### Search among crystals that contain scandium for a crystal with the wanted transverse speed of sound

Among 12 crystals that contain scandium, we look for one whose transverse speed of sound equals 4.145 km/s, within 0.080 km/s, calculating one candidate after another with MACE-MPA-0 in MACE 0.3.16. The table below lists the known mean atomic mass for every candidate.

| candidate | structure | mean atomic mass (u) |
|---|---|---|
| ScAl3Ga4O12 | P1 | 30 |
| Sc2SiGeO7 | Cm | 28 |
| YSc2Al2Sb5 | R3m | 84 |
| ScAl2GaO6 | Cm | 26 |
| YScInN3 | I4mm | 48 |
| YSc2Al2N5 | R3m | 30 |
| Ba2ScNbSe6 | Fm-3m | 89 |
| Sr2ScNbO6 | Amm2 | 41 |
| Sc3AlIn3N7 | Cm | 43 |
| LuY2ScO6 | R3 | 49 |
| LuScGe2O7 | C2 | 43 |
| LuSc3S4 | Pm-3m | 55 |

Among crystals that contain scandium, a higher mean atomic mass mostly goes with a lower transverse speed of sound, according to earlier results. The search uses this to choose among the candidates.

First, we calculate Ba2ScNbSe6 and obtain 1.667 km/s. Since the value is too low, the next choice is ScAl3Ga4O12, with a lower mean atomic mass of 30 u. The calculation returns 4.105 km/s. The search therefore ends with this crystal as the one sought.